Worked example: searching crystals that contain titanium for a target formation energy

Our goal is a crystal with a formation energy of -0.594 eV/atom, allowing 0.100 eV/atom either way. There are 13 crystals that contain titanium to choose from, and each calculation, done with PBE in GPAW 26.7.0, covers one of them. The table below lists the mean nearest-neighbour distance of each candidate, known from earlier calculations.

```
candidate                  mean nearest-neighbour distance (Å)
PbTiO3 (cubic perovskite)                                2.149
TiSiO4 (P2_1)                                            1.697
TiGeO4 (P-4m2)                                           1.865
HfTi3Si4 (P2_1/m)                                        2.511
Zr5HfTi4Si6 (Amm2)                                       2.700
TiTa2Co9 (Cmmm)                                          2.541
SrTiO3 (I4/mcm)                                          2.114
TiTaSiGe (Cm)                                            2.593
TiCoSi2Ge2 (R3m)                                         2.402
Ti2WMoSi4 (Pm)                                           2.530
TiNbSiC (R3m)                                            2.290
Hf3TiO8 (P4/mmm)                                         2.174
Zr2TiWSi4 (Pm)                                           2.540
```

This trend holds for crystals that contain titanium in earlier results: a larger mean nearest-neighbour distance mostly comes with a higher formation energy. It helps us decide which candidate to try.

As a first try we take PbTiO3. The calculated formation energy is -2.254 eV/atom. This is too low, so a crystal with a larger mean nearest-neighbour distance is chosen next: TiTaSiGe, with a mean nearest-neighbour distance of 2.593 Å. It gives -0.341 eV/atom. A straight line through the last two results puts the target at a mean nearest-neighbour distance of about 2.534 Å. Of the remaining candidates, Ti2WMoSi4 comes nearest (2.530 Å), and it gives -0.447 eV/atom. Using a linear estimate through the last two points, we aim for a mean nearest-neighbour distance of about 2.443 Å. That leads us to TiCoSi2Ge2, with 2.402 Å, and the result is -0.274 eV/atom. The value for TiCoSi2Ge2 went the wrong way. This shows that the mean nearest-neighbour distance is only a rough guide. Since the result exceeds the target, the next candidate has a smaller mean nearest-neighbour distance. This is TiNbSiC (2.290 Å), which gives -0.611 eV/atom. So this crystal is the one we were looking for.